### Choosing the pressure for a target volume per atom in VPt (Pmma)

We want to know at what pressure the volume per atom of VPt (Pmma) comes to 13.670 Å³, give or take 0.020 Å³. To find out, we run PBEsol in GPAW 26.7.0. Runs can only be done at the following settings: 0, 2.5, 5 and 10 GPa.

At 5 GPa, our first calculation gives 13.592 Å³.

We know that pressure lowers the volume per atom. With the current value too low, that points towards 0 GPa, and the run there gives 13.843 Å³.

A linear estimate from the last two runs points to about 3.4 GPa. We take 2.5 GPa, the closest available setting, and get 13.713 Å³.

The target of 13.670 Å³ lies between the results for the neighbouring settings 2.5 GPa and 5 GPa, but neither result is within the tolerance. The closer of the two is 2.5 GPa, with 13.713 Å³. A straight line between the two results reaches 13.670 Å³ at about 3.4 GPa.